**Finding the biaxial strain in its plane at which NbReTe2S2 (single layer) reaches a target band gap**

We want the biaxial strain in its plane at which NbReTe2S2 (single layer) has a band gap of 0.337 eV. A tolerance of 0.040 eV is allowed. The runs use PBEsol in GPAW 26.7.0. Only 0, +1.2, +2.4 and +3.6 % can be used as settings.

At 0 %, the first run gives 0.800 eV. The first run used the setting at one end of the range, and its value came out too high. Only settings on one side remain, so +2.4 % is next. It gives 0.447 eV. The last two runs define a straight line. It meets the target at roughly +3.1 %. At +3.6 %, the nearest setting, we get 0.251 eV. No setting meets the target. +2.4 % and +3.6 % are neighbours, and 0.337 eV lies between their results. Neither result is within the tolerance. The closest is +3.6 %, with 0.251 eV. A straight line between the two results reaches 0.337 eV at about +3.1 %.